This entry determines, by PBEsol calculations in GPAW, the biaxial strain in the (001) plane at which Na2Mg2CS (P4mm) attains a band gap of 0.723 eV within 0.010 eV. Only the settings -1.5, -0.75, 0, +0.75 and +1.5 % are open to calculation.

At 0 % the result is 0.668 eV.

That is too low, and one run does not show which way to go, so I make a second run at +1.5 %. It gives 0.562 eV.

Drawing a straight line through the two latest results, I expect the target at roughly -0.78 %. The nearest setting I can use is -0.75 %. It gives 0.723 eV.

This result lies close enough to 0.723 eV, and the search ends after three runs.